Among 12 crystals that contain indium, we looked for a crystal whose minimum direct gap came to 1.120 eV, to within 0.090 eV, running r2SCAN in VASP for one candidate at a time. From earlier calculations we already had the volume per atom of each candidate, listed below.

```
candidate      structure  volume per atom (Å³)
Sc5InN6            P-6m2                  13.7
Al2InAs2P          I-4m2                  23.7
ScInS2              R-3m                  22.7
In2CuAgTe2Se2         C2                  29.1
LiInS2             I-42d                  22.8
ScGaIn2N4           P3m1                  14.3
Zn4AlInO7       P6_3/mmc                  11.5
ScAl2InS6             Cm                  20.9
AlGa4InAs6          P3m1                  23.7
Al5InN6               Cm                  11.2
Al5In3As8           P3m1                  24.9
GaIn3Te4            I422                  32.2
```

Earlier work on crystals that contain indium had shown that a larger volume per atom mostly meant a smaller minimum direct gap, so we chose accordingly. We started with GaIn3Te4, which gave 0.393 eV. With the result below the target, we chose Al5In3As8, which had a smaller volume per atom at 24.9 Å³, and got 1.098 eV. This was the crystal we wanted, so we stopped there.